This search looked for the strain along [100] under uniaxial stress at which RbLiF2 (C2/c) had a minimum direct gap of 6.386 eV, within 0.004 eV. All runs used PBEsol in VASP 6.6.1. Calculations were possible only at -1, 0, +1 and +2 %, so the search was restricted to these settings.

A first run was made at -1 %. It gave 6.410 eV. The first result, obtained at the end of the available range, was too high. Only one direction was left to search, and +1 % was tried next. It gave 6.357 eV. The last two runs, joined by a straight line, pointed to about -0.1 %. The next run was therefore made at 0 %, the nearest available setting, and gave 6.385 eV. With this result inside the tolerance, the search was complete after three runs.